Can one of 10 crystals that contain lead reach a density of states near the Fermi level of 0.512 states/eV per atom? A match within 0.020 states/eV per atom counts. We test candidates one after another with AM05, run in SIESTA. Before these calculations, the structures had been relaxed with PBE.

For each candidate, the table shows its known mean atomic mass.

| candidate | structure | mean atomic mass (u) |
|---|---|---|
| BaFe2PbO6 | P4/mmm | 55.2 |
| GePb | zinc blende | 139.9 |
| SrFe2PbO6 | P4/mmm | 50.3 |
| GaPd3Pb2 | R-3m | 133.9 |
| CaFe2PbO6 | P4/mmm | 45.5 |
| AlPd3Pb2 | R-3m | 126.8 |
| CdPbSeS | Pmm2 | 107.7 |
| YPt2Pb2 | I4/mmm | 178.7 |
| Pd3Pb2As | R-3m | 134.8 |
| La4InSnPb4 | P4/m | 161.8 |

Earlier results give a useful hint, at least for crystals that contain lead. The mean atomic masses and densities of states near the Fermi level mostly move together. So a candidate with a higher mean atomic mass likely has a higher density of states near the Fermi level.

YPt2Pb2 comes first. It gives 0.591 states/eV per atom. That is too high. So the next crystal should have a lower mean atomic mass. We pick La4InSnPb4, with 161.8 u. It gives 0.522 states/eV per atom. That is close enough to 0.512 states/eV per atom. The search among the crystals ends here.